We ask at which strain along [010] under uniaxial stress the density of Th2MnN3 (Immm) reaches 11.128 g/cm³, within 0.008 g/cm³, and answer this with PBEsol calculations in the unnamed plane-wave code. It should be kept in mind that the calculations were restricted to 0, +1, +2 and +3 %.

At 0 %, the initial run returns 11.184 g/cm³. The current value is too high, and the physics offers a clear guide here: stretching a crystal usually lowers its density. Following this, the search turns to +2 %, where the value is 11.081 g/cm³. A straight line through the last two runs reaches the target at about +1.1 %. The nearest available setting is +1 %, which gives 11.132 g/cm³. This meets the target: at +1 %, the value is 11.132 g/cm³, close enough to 11.128 g/cm³. The search took three runs.